Searching crystals that contain vanadium for a given formation energy

Using PET-MAD-S 1.6 calculations in UPET 0.3.1, one crystal at a time, we look among 14 crystals that contain vanadium for a formation energy of -0.641 eV/atom, within 0.040 eV/atom.

The volume per atom of every candidate is already known from earlier calculations, and the values are collected in the following table.

| candidate | volume per atom (Å³) |
|---|---|
| NbV2C3 (Immm) | 9.841 |
| NbV2CN2 (Amm2) | 10.024 |
| V2C (CdI2 type) | 10.749 |
| Ba2VBiN4 (P4mm) | 17.751 |
| Zr2NbV2Re (C2/m) | 17.785 |
| VPdPt (Pmmm) | 14.238 |
| Nb2V2N5 (Cm) | 10.317 |
| Ta4V3C7 (R-3m) | 10.203 |
| TiVGe2 (R-3m) | 16.208 |
| TiTaVMoSi8 (Pmm2) | 13.767 |
| NbV3C2N2 (Pmm2) | 9.454 |
| TaV2B6 (R-3m) | 8.230 |
| Nb2VN3 (Pmn2_1) | 10.171 |
| TaVCN (Cm) | 10.092 |

To guide the choice, we use what earlier results for crystals that contain vanadium show, namely that a larger volume per atom usually comes with a higher formation energy.

1. The first candidate is TaVCN, and its formation energy comes out as -0.890 eV/atom.
2. This is too low, so we turn to a crystal with a larger volume per atom: TiTaVMoSi8, whose volume per atom is 13.767 Å³. It gives -0.327 eV/atom.
3. From a linear estimate through the last two results, the target should lie at a volume per atom near 11.717 Å³. Of the candidates still open, V2C at 10.749 Å³ is nearest. It gives -0.597 eV/atom.
4. A straight line through the last two results puts the target at a volume per atom of about 10.257 Å³. Of the candidates left, Ta4V3C7 comes nearest with 10.203 Å³, and it gives -0.659 eV/atom.

This is the crystal we were looking for, and it took four runs to find it.